At what biaxial strain in its plane does InSe (single layer) have a film height of 3.360 Å, to within 0.007 Å? I find out with calculations in UPET 0.3.1, using PET-OMat-S. I can only run calculations at the following settings: 0, +1, +2 and +3 %.

The run at 0 % comes first and gives 3.402 Å. The first run used a setting at one end of the available range, and its result was too high. Only the settings on one side of it are left, so I run +2 % next. It gives 3.312 Å. A straight line through the last two runs reaches the target at about +0.9 %. The nearest setting available is +1 %, which gives 3.357 Å. With this value inside the tolerance, the search is complete after three runs.